We wanted to find the pressure at which Ba2HgB2O6 (R-3m) had a band gap of 1.91 eV, give or take 0.02 eV. For that we ran BLYP in VASP. All the crystal structures had been relaxed beforehand with PBE, and those were the structures the calculations used. Only the settings 0, 4, 8 and 12 GPa are admissible for the calculations.

At 12 GPa, the starting point, the calculation gave 2.00 eV. That first run, at the outermost setting, gave a value that was too high. Nothing lay past it, so we went the other way to 4 GPa, and the result was 1.79 eV. A straight line through the last two runs reached the target at about 8.6 GPa. The nearest setting available was 8 GPa, and it gave 1.91 eV. This was close enough to 1.91 eV, so no further runs were needed.